# Screening crystals of space group P1 that contain phosphorus by shear modulus

The question was which of 11 crystals of space group P1 that contain phosphorus has a shear modulus of 95.2 GPa, to within 2.0 GPa. I calculated the shear modulus for one candidate at a time with PET-MAD-S 1.6 in UPET 0.3.1. Here are the formation energies of the candidates, as known from previous calculations:

```
candidate,formation energy (eV/atom)
Al3In3Sb2AsP3,-0.395
Al3Ga5P4N4,-0.585
Hg2GeSnBi3P,0.127
Al5SbAs2P2,-0.559
Zn2Pb2SbAsP2,-0.069
Zn2Sn2SbAsP2,-0.212
Al5Ga3P4N4,-0.700
Al2Ga4As3P3,-0.535
Zn2Si2SbAsP2,-0.241
Zn2Ge2SbAsP2,-0.189
Ta2Nb2As3P,-0.789
```

Earlier results for crystals of space group P1 that contain phosphorus show that those with a higher formation energy mostly have a lower shear modulus, and I used that to guide the choice. Al2Ga4As3P3 was calculated first and gave a shear modulus of 43.7 GPa. Too low, so I moved to a crystal with a lower formation energy, namely Ta2Nb2As3P (-0.789 eV/atom), which gave 95.0 GPa. So this is the crystal in question, and the search ended after two runs.